Our question is simple to state: what thickness of a film with (11-20) faces brings the mean nearest-neighbour distance of Zn4TeSe2S (P3m1) to 2.4217 Å, to within 0.0020 Å? Calculations with PBE in Quantum ESPRESSO 7.5 will tell us. Runs are available at 4.1, 6.1, 8.2 and 10.2 Å and at no other settings.

Starting at 6.1 Å, the calculation returns 2.4072 Å.

That is too low. With one run we cannot yet tell which way to go, so we try 10.2 Å next and get 2.4206 Å.

That result is close enough to 2.4217 Å, and we can stop.